Calculations with PBE, performed in Quantum ESPRESSO, are used to determine the thickness of a film with (11-20) faces at which Zn4TeSe2S (P3m1) attains a band gap of 2.8 eV, within 0.1 eV. Runs are restricted to the settings 4.1, 6.1, 8.2 and 10.2 Å.

Starting at 10.2 Å, the calculation gives 1.6 eV. The value from the first run was too low, and that run already used an extreme setting. So the search can only go one way. 6.1 Å comes next and gives 2.1 eV.

The direction was correct, though the step was too small. At 4.1 Å, further along, the result is 2.8 eV. The target of 2.8 eV is reached at 4.1 Å, with a value of 2.8 eV. This completes the search after three runs.

In order of execution, the runs were as follows.

| thickness (Å) | band gap (eV) |
|---|---|
| 10.2 | 1.6 |
| 6.1 | 2.1 |
| 4.1 | 2.8 |